### Searching crystals with the fluorite structure for a wanted volume per atom

The task is to find, among 13 crystals with the fluorite structure, a crystal whose volume per atom is 7.90 Å³ to within 0.80 Å³. The volume per atom is computed with PBEsol in VASP, one crystal after another. The following table gives the known mean atomic mass of each candidate.

\begin{tabular}{lr}
\hline
candidate & mean atomic mass (u) \\
\hline
SbH2 & 41.26 \\
WSe2 & 113.93 \\
PbTe2 & 154.13 \\
BeH2 & 3.68 \\
LiO2 & 12.98 \\
PtSb2 & 146.20 \\
BaF2 & 58.44 \\
SrCl2 & 52.84 \\
PtSe2 & 117.67 \\
NiSi2 & 38.29 \\
WS2 & 82.65 \\
CdSe2 & 90.12 \\
SiGe2 & 57.78 \\
\hline
\end{tabular}

Previous results for crystals with the fluorite structure indicate that the volume per atom is mostly larger when the mean atomic mass is higher. That helps us choose among the candidates. Starting with CdSe2, we find a volume per atom of 23.93 Å³. That is too high, so the next candidate has a lower mean atomic mass: BeH2, with 3.68 u. It gives 5.03 Å³. The linear estimate through the last two points is a mean atomic mass of about 16.81 u. We calculate LiO2, whose mean atomic mass of 12.98 u is closest, and get 7.85 Å³. We have found the crystal we were looking for, after three runs.